The aim is to find the thickness of a film with (001) faces at which TiNiSi (Pnma) has a mean nearest-neighbour distance of 2.3896 Å, to within 0.0009 Å. I use SevenNet-0 in SevenNet. Runs are available at 3.5, 7, 10.5 and 14.1 Å and at no other settings.

Starting at 7 Å, I get 2.3864 Å. Too low so far. I probe 3.5 Å to see which way the value moves, and obtain 2.3745 Å. Wrong direction. I switch to 14.1 Å on the other side and get 2.3920 Å. The target lies between the results at 7 Å and 14.1 Å, so I run 10.5 Å, between them. It gives 2.3895 Å. This meets the target within the tolerance, which ends the search after four runs.